Substitution energy of germanium-doped crystals: search for a set value

Question: which of the 11 germanium-doped crystals has a substitution energy of 1.52 eV, within 0.20 eV? The substitution energy is calculated with PET-MAD-S 1.6 in UPET 0.3.1, one candidate at a time. Change in volume per atom of the candidates, from earlier calculations:

```
candidate     crystal structure                      defect  change in volume (%)
Sc2AlSi2                 P4/mbm  Ge-doped, cell of 30 atoms                 0.110
Al2SbP                     Ima2  Ge-doped, cell of 32 atoms                 0.873
NbAl10W                    P312  Ge-doped, cell of 36 atoms                 0.105
TaSi2                    P6_222  Ge-doped, cell of 27 atoms                 0.700
Zr6AlSn                    Pm-3  Ge-doped, cell of 32 atoms                -0.352
InAg3                Cu3Au type  Ge-doped, cell of 32 atoms                -0.577
NaAlO2                     R-3m  Ge-doped, cell of 64 atoms                 1.125
Al3Ga2Sb2As3                R3m  Ge-doped, cell of 30 atoms                 0.508
AlGaO3                      R3c  Ge-doped, cell of 40 atoms                 0.778
Al2Ga2SiO8                 C2/m  Ge-doped, cell of 26 atoms                 0.131
SrPtAs                 P6_3/mmc  Ge-doped, cell of 24 atoms                 0.350
```

Among germanium-doped crystals, a larger change in volume per atom has mostly gone with a higher substitution energy in earlier results. The choice of candidate follows this trend.

Starting with Ge-doped NbAl10W, the substitution energy comes out as 0.71 eV.

The result falls short of the target. Next: Ge-doped SrPtAs, whose change in volume per atom is larger (0.350 %). Result: 0.54 eV.

The result for Ge-doped SrPtAs moved away from the target, against the rule of thumb. So change in volume per atom is not all that counts. The search continues. Since the last result is too low, the next candidate has a larger change in volume per atom: Ge-doped TaSi2, at 0.700 %, giving 0.48 eV.

Against the rule of thumb, Ge-doped TaSi2 moved the result away from the target. Change in volume per atom alone does not decide, and the search goes on. Since the last result is too low, the next candidate has a larger change in volume per atom: Ge-doped Al2SbP, at 0.873 %, giving 1.62 eV.

The result matches the target 1.52 eV, so this is the crystal looked for. The search stops after four runs.